This search aimed to find, among 12 crystals of two elements, one whose maximum atomic spin moment came within 0.1 μB of 2.6 μB. Each candidate was calculated in turn with PBE using CP2K.

Before the search, the density of states near the Fermi level of every candidate was available from earlier work, and these values were tabulated as follows.

```
candidate             DOS within 0.2 eV of the Fermi level (states/eV per atom)
CoCu (C2/m)                                                               0.943
Ni2Pd (CdI2 type)                                                         1.615
Co2Si (antifluorite)                                                      1.378
Mg7Mn (Fm-3m)                                                             0.586
CoCu (R-3m)                                                               0.834
FeNi2 (Cmmm)                                                              0.818
Ni2Pt (I4/mmm)                                                            1.517
VAl2 (I4/mmm)                                                             0.880
NiPd (CsCl type)                                                          1.333
Ni7Pt (Fm-3m)                                                             1.544
TiS (zinc blende)                                                         1.326
FeGe (C2/m)                                                               0.663
```

Earlier results for crystals of two elements showed that those with a higher density of states near the Fermi level mostly had a smaller maximum atomic spin moment, and this guided the choice of candidates.

For the first candidate, Ni7Pt, the calculation gave a maximum atomic spin moment of 0.7 μB. As the result lay below the target, CoCu (C2/m) was taken next for its lower density of states near the Fermi level of 0.943 states/eV per atom, and it gave 1.7 μB. This was too low, so a crystal with a lower density of states near the Fermi level was tried next: FeGe, with a density of states near the Fermi level of 0.663 states/eV per atom. It gave 2.0 μB. The value fell short of the target, and Mg7Mn, whose density of states near the Fermi level of 0.586 states/eV per atom was lower, was calculated next. It gave 4.3 μB. The closest value obtained was 2.0 μB, for FeGe. The results up to that point, read together with the rule used to choose candidates, indicated that the wanted crystal would have a density of states near the Fermi level between 0.586 states/eV per atom and 0.663 states/eV per atom. Because no remaining candidate had a density of states near the Fermi level within that range, the search was concluded after four runs without a match.